A search among crystals that contain cadmium for a chosen band gap

The search covered 10 crystals that contain cadmium, and the aim was a band gap of 0.9 eV, within 0.1 eV. The band gap was obtained for each candidate in turn with revPBE in GPAW. The calculations started from structures that had already been relaxed with PBEsol. Before the search, the mean atomic mass of every candidate was available. These values are listed in the table that follows.

```
candidate           mean atomic mass (u)
Cd3Hg3Te5Se (Cm)                  138.00
CdPbSeS (R3m)                     107.66
Zn4CdTeS4 (Cm)                     62.98
ZnCd3F8 (Cmmm)                     46.22
MgGa3InCdO8 (R3m)                  42.05
MgZnCdTe3 (P6_3mc)                 97.48
MgCd2AsP (P3m1)                    71.00
MgScGa3CdO8 (R3m)                  37.06
AlCdSbS4 (I-4)                     55.63
Cd2TeSe (P3m1)                    107.85
```

Previous results had indicated that, among crystals that contain cadmium, a higher mean atomic mass usually meant a smaller band gap, and candidates were chosen with this in view.

The first crystal calculated was MgCd2AsP. Its band gap came out at 0.3 eV. Since the result was too low, the search moved to AlCdSbS4, a crystal with a lower mean atomic mass of 55.63 u. Its value was 1.0 eV. This crystal was therefore the one sought, and the search ended after two runs.